Search over biaxial strain in the (001) plane for a target density of TaVMoSi6 (P2)

For TaVMoSi6 (P2), the biaxial strain in the (001) plane is varied until the density comes to 6.48 g/cm³ within 0.02 g/cm³. Method: PBE, program: VASP. Only the settings -2.4, -1.2, 0, +1.2 and +2.4 % are available for calculation.

A first run at 0 % gives 6.67 g/cm³.

Because stretching a crystal usually lowers its density, and the value obtained so far is too high, the search was moved to +2.4 %. This run gave 6.43 g/cm³.

Bracketed by 0 % and +2.4 %, the target is next sought at +1.2 %: 6.55 g/cm³.

The results for the neighbouring settings +1.2 % and +2.4 % enclose the target of 6.48 g/cm³, but neither lies within the tolerance, so no suitable setting was found. The nearer of the two is +2.4 %, which gave 6.43 g/cm³. Interpolating linearly, the target is reached at about +1.9 %.